Selecting from films that contain aluminium on the basis of ionisation energy

Using VASP at the RPBE level, we calculate the ionisation energy of 10 films that contain aluminium one at a time until a value of 4.978 eV, within 0.070 eV, is found. Prior to these calculations, all structures were relaxed using PBE. The candidates are listed below together with their band gap, as obtained in earlier calculations.

```
candidate	crystal structure	film	band gap (eV)
AlIn2SbAs2(100)	Imm2	4.4 Å	1.4
AlGa2N3(11-20)	P3m1	4.8 Å	1.3
Al2O3(100)	C2/m	11.6 Å	4.3
AlInAsP(11-20)	P3m1	10.3 Å	1.3
GaAlSb2(11-20)	R3m	8.8 Å	0.8
AlInO3(11-20)	R3c	10.4 Å	1.8
AlGaInAs3(010)	Imm2	4.2 Å	1.4
Sc4AlInN6(010)	Cmmm	20.2 Å	0.5
AlGa2As3(100)	Imm2	10.2 Å	0.9
YAlO3(11-20)	R-3c	10.6 Å	4.1
```

Among films that contain aluminium, previous calculations show that a larger band gap generally accompanies a higher ionisation energy. The selection is informed by this correlation. The first candidate, Sc4AlInN6(010), gives an ionisation energy of 3.640 eV. Since the result lies below the target, the next candidate should have a larger band gap. The choice is AlInO3(11-20) (1.8 eV), giving 6.453 eV. Since the result lies above the target, the next candidate should have a smaller band gap. The choice is GaAlSb2(11-20) (0.8 eV), giving 4.631 eV. From a linear estimate through the last two points, the target should lie at a band gap of approximately 1.0 eV. We therefore calculate AlGa2As3(100) (0.9 eV), the nearest remaining candidate, obtaining 4.990 eV. Agreement with 4.978 eV is achieved within the tolerance, identifying this crystal as the one sought.